At what strain along a shortest lattice vector under uniaxial stress does W2SeS3 (single layer) have a band gap of 1.71 eV, within 0.02 eV? This is determined by calculation, using PBE in FLEUR MaX-R8.1. For this study, calculations are possible at 0, +1, +2 and +4 % and at no other setting.

We began at +4 %, which gives 1.44 eV. The initial run was made at a limit of the range, and its value is below the target. With only one side left to explore, the next run is +2 %. The result is 1.63 eV. Drawing a straight line through the two most recent results puts the target near +1.2 %. At +1 %, the closest available setting, the result is 1.70 eV. The result is within tolerance of the target of 1.71 eV, and the search closes here.